The task is to find, among 11 crystals of space group P-4, a crystal whose elastic constant C33 is 141.64 GPa. A deviation of 7.00 GPa is allowed. The calculations use PET-MAD-S 1.6 in UPET, one crystal after another. Each candidate's volume per atom is known from earlier calculations and is shown in the table.

```
candidate   volume per atom (Å³)
AlCuSeS                     19.9
Ta3VO10                     13.3
GaCuSeS                     20.2
Sc4AlGa3N8                  12.7
Ge3SnSe8                    28.9
Pd8PI                       16.4
AlGa3In4N8                  13.2
InCuSeS                     22.8
Si3SnSe8                    27.6
Ta3VS10                     23.0
TlCuSeS                     23.8
```

Earlier results for crystals of space group P-4 show that those with a larger volume per atom mostly have a lower elastic constant C33. We use this to choose the next candidate.

1. Start with TlCuSeS. Its elastic constant C33 is 76.10 GPa.
2. The value falls short of the target. Next is Pd8PI, with a smaller volume per atom, namely 16.4 Å³. The calculation gives 132.70 GPa.
3. A linear estimate from the last two results gives a volume per atom of about 15.2 Å³. Among the crystals left, Ta3VO10 is nearest, at 13.3 Å³. There we get 139.24 GPa.

Done. Ta3VO10 gives 139.24 GPa, which meets the target of 141.64 GPa.